Here we search for one setting. What biaxial strain in the (010) plane brings the in-plane stress of W3MoTe8 (Imm2) to 1.612 GPa? We accept any result within 0.300 GPa. The runs use VASP with r2SCAN+rVV10. We can only run the calculation at a fixed set of settings. These are -2, -1, +1 and +2 %.

Our starting point is -1 %. There the value is -1.628 GPa. Physics tells us that more stretching needs more tensile stress. The value is too low, so we step to +1 %. The result is 1.537 GPa. That is within the tolerance, so the search ends.